Problem: which of 13 crystals that contain nitrogen has a maximum zone-centre phonon frequency without LO shift of 624 cm⁻¹, within 10 cm⁻¹? The maximum zone-centre phonon frequency without LO shift is calculated with PET-MAD-S 1.6 in UPET, one candidate at a time. For each candidate, earlier calculations provide the mean nearest-neighbour distance:

| candidate | structure | mean nearest-neighbour distance (Å) |
|---|---|---|
| LaY4N5 | R-3m | 2.4741 |
| TiNb2MoN4 | P3m1 | 2.1776 |
| Zr4Mo2NO | P-3m1 | 2.4475 |
| ScGaAsN | P3m1 | 2.1194 |
| AlGaSbN | Cm | 2.0975 |
| HfV3N4 | R-3m | 2.0953 |
| AlGaAsN | Pc | 2.0210 |
| Ti3AlN | Pm-3m | 2.2298 |
| RuMoN2 | R-3m | 2.1483 |
| AlGa3In2N6 | P31m | 1.9502 |
| Ga3SbAsN | P3m1 | 2.2533 |
| Sc3InN4 | Pm-3m | 2.2674 |
| LiZnN | half-Heusler | 2.1094 |

Among crystals that contain nitrogen, a larger mean nearest-neighbour distance has mostly gone with a lower maximum zone-centre phonon frequency without LO shift in earlier results, so the search uses this as a guide.

First comes Zr4Mo2NO. Its maximum zone-centre phonon frequency without LO shift is 448 cm⁻¹. That is too low, so a crystal with a smaller mean nearest-neighbour distance comes next: Ti3AlN, with a mean nearest-neighbour distance of 2.2298 Å. It gives 655 cm⁻¹. Drawing a straight line through the last two results gives a mean nearest-neighbour distance of about 2.2624 Å for the target. Next, then, is Sc3InN4 (2.2674 Å), with 528 cm⁻¹. From the last two results, a linear estimate points to a mean nearest-neighbour distance of about 2.2390 Å. Of the remaining crystals, Ga3SbAsN, at 2.2533 Å, is nearest. It gives 617 cm⁻¹. This is the crystal that was looked for, so the search ends here.